**Finding the share of N replaced by As that gives AlIn2N3 (Cmc2_1) the volume per atom we want**

The question was at which share of N replaced by As the volume per atom of AlIn2N3 (Cmc2_1) reaches 13.57 Å³, within 0.70 Å³. I answered it with PBE calculations in VASP. Keep in mind that the calculations can only be done at 0, 33.3, 50, 83.3 and 100 %.

I started at 33.3 %, which gave 17.45 Å³. The value was above the target, so I added a run at 0 % to see the direction. That gave 14.03 Å³. That was close enough, so the search ended after two runs.